Finding the pressure that gives K2Hg2BiSb (P-6m2) a chosen lattice parameter a

The aim here is a lattice parameter a of 4.8429 Å for K2Hg2BiSb (P-6m2), to within 0.0020 Å, by adjusting the pressure. Each trial is a calculation with WC in GPAW. Only the following settings can be computed: 0, 1, 2 and 3 GPa.

The first run, at 2 GPa, gives 4.8481 Å. The value so far is too high. Since pressure usually shortens the lattice parameters, the next setting to try is 3 GPa, on the side this points to. It gives 4.8431 Å. This result is within the tolerance, which brings the search to an end.